Goal: find the pressure at which H4CSN2 (Pnma) has a lattice parameter a of 6.3179 Å, within 0.0600 Å. We use r2SCAN+D3(BJ) calculations in the unnamed code. The data set covers 0, 2, 4, 6 and 8 GPa and no other settings.

The search begins at 4 GPa, with a result of 6.6258 Å. Because pressure usually shortens the lattice parameters, a value that is too high calls for a move to 6 GPa. The run with 6 GPa gives 6.4354 Å. A straight line through the last two runs reaches the target at about 7.2 GPa. The nearest available setting is 8 GPa. It gives 6.2775 Å. The target is met within the tolerance. The search ends after three runs.